Biaxial strain in the (001) plane needed to reach a target volume per atom in GeO2 (rutile)

The task is to find the biaxial strain in the (001) plane at which GeO2 (rutile) has a volume per atom of 9.33 Å³, to within 0.02 Å³. The calculations use LDA in GPAW. Keep in mind that runs exist only for -0.8, 0, +0.8 and +1.6 %, so the answer must be one of these settings.

The search starts at −0.8 %, and the value there is 9.13 Å³.

Because stretching a crystal usually gives it more volume, a result that is too low tells us which side to search on. The next run uses 0 % and gives 9.23 Å³.

Drawing a straight line through the last two points gives about +0.80 % for the target. The nearest setting we can use is +0.8 %. It gives 9.34 Å³.

That result is close enough to the target of 9.33 Å³, and no further runs are needed.

For reference, the runs described in this section are listed below in the order they were performed.

```
strain (%)  volume per atom (Å³)
−0.8                        9.13
0                           9.23
0.8                         9.34
```